Using rVV10 in the unnamed code, I searched for the pressure that gives Sn2SeS (Pmn2_1) a lattice parameter c of 4.508 Å, within 0.020 Å. I could only run the calculations at 0, 2, 4 and 6 GPa.

The run at 2 GPa comes first and gives 4.385 Å. The last result was too low. Since pressure usually shortens the lattice parameters, the target lies toward 0 GPa, and that run gave 4.520 Å. This falls within the tolerance, so I ended the search.